In this example we want to find the biaxial strain in the (001) plane at which the density of MoGe2 (I4/mmm) comes to 8.610 g/cm³, within 0.008 g/cm³. We answer this with calculations using CHGNet 0.3.0 in the chgnet package. Only -0.5, 0, +0.5 and +1 % are available as settings for the runs, and any answer must be chosen from among them.

The first run is made at 0 % and gives a value of 8.627 g/cm³.
Because the current value is too high, we need to push it the other way. Here a basic physical fact helps: stretching a crystal usually lowers its density. Following it, we choose +0.5 % and obtain 8.589 g/cm³.
Here the search ends without a match. The settings 0 % and +0.5 % sit next to each other, and the target 8.610 g/cm³ falls between their results, but both miss it by more than the tolerance allows. The nearest is 0 %, which gives 8.627 g/cm³, and drawing a straight line between the two results suggests the target would be met at about +0.22 %.